Calculations with PBEsol in GPAW 26.7.0 are used to find the biaxial strain in the (001) plane at which the strain normal to the plane of Zn2Si (antifluorite) equals 1.8 % to within 0.3 %. Only the settings -2, -1, +1 and +2 % were available for the runs.

A first run is made at +1 % and gives −1.1 %. It is known that a crystal that is stretched in a plane usually gets thinner across it. With the present value too low, the next run therefore uses −2 %, which yields 2.6 %.

Linear estimation from the last two runs gives about −1.4 %. Of the available settings, −1 % lies nearest, and it yields 1.2 %. Between the neighbouring settings −2 % and −1 %, the results bracket the target of 1.8 % without either falling inside the tolerance. The search therefore finds no suitable setting. Closest is −1 %, which gives 1.2 %, and a straight line between the two results meets the target at about −1.4 %.